At what strain along [1-100] under uniaxial stress does the volume per atom of SnC (P6_3mc) reach 15.937 Å³, within 0.010 Å³? To be settled by PET-MAD-S 1.6 calculations in UPET 0.3.1. We are restricted to -2.4, -1.6, -0.8 and 0 %. Any other setting cannot be run.

At 0 % the result is 16.078 Å³. -1.6 % next, because the value is too high and stretching a crystal usually gives it more volume. Result: 15.938 Å³. That meets the target of 15.937 Å³ within tolerance. No further runs needed.